## Screening crystals that contain yttrium for a chosen formation energy

We search 11 crystals that contain yttrium for one with a formation energy of −0.69 eV/atom, within 0.10 eV/atom. Each candidate is calculated separately with r2SCAN in VASP. Here is the mean nearest-neighbour distance of each candidate, taken from earlier calculations.

```
candidate,structure,mean nearest-neighbour distance (Å)
YAl2GaN4,P3m1,1.945
YScAl2N4,P2/m,2.147
LaY2Al3O9,Cm,1.898
Y2Sc2AlInSb6,P2/m,2.982
YScIn2N4,P2/m,2.320
YClO,P4/nmm,2.519
Y2BeP2S,P-6m2,2.390
YSc2AlN4,Pmmm,2.182
YInPt,P-62m,2.875
YGaInN3,Imm2,2.212
YNbCoAu,Amm2,2.655
```

Among crystals that contain yttrium, mean nearest-neighbour distance and formation energy mostly rise together: a larger mean nearest-neighbour distance tends to mean a higher formation energy. This guides our choice.

First candidate: YAl2GaN4, with −1.27 eV/atom.

Below target. YScAl2N4 has a larger mean nearest-neighbour distance, 2.147 Å, and gives −1.60 eV/atom.

Against the rule of thumb, YScAl2N4 moves away from the target. The mean nearest-neighbour distance is not all that matters. Since the result is too low, the next candidate has a larger mean nearest-neighbour distance: Y2BeP2S, at 2.390 Å, giving −1.26 eV/atom.

A straight line through the last two results puts the target at a mean nearest-neighbour distance of about 2.797 Å. Of the remaining crystals, YInPt comes nearest (2.875 Å). It gives −1.14 eV/atom.

This is too low, so we pick a crystal with a larger mean nearest-neighbour distance: Y2Sc2AlInSb6, at 2.982 Å. It gives −0.70 eV/atom.

This is the crystal we wanted. We stop here.